I used PET-OMat-S in UPET 0.3.1 to find which of 15 crystals that contain iron reaches a longitudinal speed of sound of 3.99 km/s. The tolerance was 0.09 km/s, and each run covered one candidate. The candidates and their known mean atomic mass:

```
candidate	mean atomic mass (u)
AlFeNi2 (P4/mmm)	50.1
Fe5Ni2Pd2Pt (P4mm)	80.5
AlFeAs2O6 (R3m)	32.9
MnFe3Co4B4 (Amm2)	41.8
MnFe4Co3Pt2 (Pm)	84.5
Fe5CoNi4 (C2/m)	57.3
FeMoSn (P6_3/mmc)	90.2
Fe2Te3Se (Pm)	95.6
Fe2Ni5Pt (Pmmm)	75.0
Cd2Fe3Co3C2 (P4mm)	59.3
MnFeB (Ima2)	40.5
Fe2Te3 (P-31c)	98.9
FeNiGe2 (Pmn2_1)	64.9
Nb3V3Fe2 (R3m)	67.9
VFeO3 (R32)	31.0
```

For crystals that contain iron, earlier results link the two properties in opposite directions. Those with a higher mean atomic mass mostly have a lower longitudinal speed of sound. I picked candidates on that basis.

The search began with FeNiGe2. That gives 5.29 km/s.

That is too high. So the next candidate has a higher mean atomic mass: Fe2Te3Se, at 95.6 u. It gives 5.02 km/s.

The value is too high. Next came Fe2Te3, with a higher mean atomic mass of 98.9 u. That gives 3.96 km/s.

That matches the target of 3.99 km/s. The search ends with this crystal, after three runs.